To find the thickness of a film with (001) faces at which YN (rock salt) has a minimum direct gap of 0.284 eV (within 0.020 eV), calculations were run with PBE using VASP. Within this data set, results can only be looked up at 4.9, 7.4, 9.8 and 12.3 Å.

The first setting tried is 7.4 Å, and the result is 0.351 eV. The value is above the target, and a single run does not show the direction to take. A second run at 4.9 Å gives 0.645 eV. Going in that direction made the result worse, so the run at 9.8 Å, on the other side, comes next and gives 0.280 eV. This is within the tolerance, and the search ends after three runs.